The question considered is which of 14 crystals of space group P-3m1 reaches an elastic constant C11 of 183 GPa, with a tolerance of 8 GPa. The elastic constant C11 is computed candidate by candidate, with MACE-MPA-0+D3(BJ) in MACE.

Each candidate's mean nearest-neighbour distance has already been calculated. The values are given in the table below.

```
candidate   mean nearest-neighbour distance (Å)
ZnH2O2                                   1.2060
Ba2SrTi3O9                               2.1499
Bi4P2Se3                                 2.8619
SrCa2Se3                                 2.9831
GaInTeSe                                 2.6315
Zr2Hf3S10                                2.5461
ScGaCu2O4                                1.9066
LaYAl2O6                                 1.9496
SrCa2S3                                  2.8639
LaIn2AsO6                                2.1791
LaYSc2O6                                 2.1136
Mg3ZnSi2O8                               1.7780
YScAl2O6                                 1.9243
SrCa2Te3                                 3.1808
```

Earlier results for crystals of space group P-3m1 show that those with a larger mean nearest-neighbour distance mostly have a lower elastic constant C11. This guides the choice of the next candidate. For SrCa2S3, the first crystal calculated, the elastic constant C11 is 108 GPa. Since the result is below target, Ba2SrTi3O9 is chosen for its smaller mean nearest-neighbour distance of 2.1499 Å. It gives 337 GPa. A linear estimate from the last two results places the target near a mean nearest-neighbour distance of 2.6301 Å. The closest remaining candidate is GaInTeSe, at 2.6315 Å, which yields 53 GPa. On a straight line through the last two points, the target corresponds to a mean nearest-neighbour distance of approximately 2.4110 Å. The nearest remaining crystal, Zr2Hf3S10 (2.5461 Å), gives 156 GPa. This result is too low. A crystal with a smaller mean nearest-neighbour distance is therefore next. This is LaIn2AsO6, with a mean nearest-neighbour distance of 2.1791 Å. It gives 183 GPa. As the result falls within the tolerance, this crystal is the one the search was for.